## Finding a suitable estimated Vickers hardness among crystals of space group Imm2

This page records a search among 9 crystals of space group Imm2 for an estimated Vickers hardness of 17 GPa (tolerance 1 GPa). Each candidate was calculated individually with MACE-MPA-0+D3(BJ) as implemented in MACE.

The following table lists the bulk modulus of each candidate, taken from earlier calculations.

\begin{tabular}{lr}
\hline
candidate & bulk modulus (GPa) \\
\hline
Ge3Sn3N8 & 202.17 \\
AlGa2SbAs2 & 65.81 \\
Al2B3PN4 & 213.76 \\
Al4GaP5 & 98.15 \\
Al3SbAs2 & 77.29 \\
Al3PN2 & 153.66 \\
GaIn4As5 & 58.96 \\
Al3In2As4P & 76.86 \\
In5Sb2As2P & 51.07 \\
\hline
\end{tabular}

The selection is guided by earlier results for crystals of space group Imm2: in these, a higher bulk modulus mostly goes with a higher estimated Vickers hardness. The search begins with Al3SbAs2, which gives 5 GPa. The value lies below the target. Al2B3PN4, whose bulk modulus is higher at 213.76 GPa, is therefore calculated next and gives 18 GPa. This crystal meets the target within the tolerance and is the one sought.